Al2In3As2P3 (Cm): the biaxial strain in the (001) plane required for a prescribed volume per atom

Calculations at the PET-OMat-S level in UPET were used to locate the biaxial strain in the (001) plane at which Al2In3As2P3 (Cm) attains a volume per atom of 25.27 Å³, to within 0.04 Å³. Runs can be carried out only at -1.5, -0.75, 0, +0.75 and +1.5 %, with no intermediate settings.

Starting at 0 %, we obtain 25.06 Å³. With the current value too low, the choice of the next setting follows from the fact that stretching a crystal usually gives it more volume. Accordingly, +1.5 % is calculated next and yields 25.50 Å³. According to a linear estimate from the last two runs, the target is reached at about +0.72 %. At +0.75 %, the closest available setting, we find 25.28 Å³. The result lies close enough to 25.27 Å³ to fall within the tolerance, and no further runs are needed.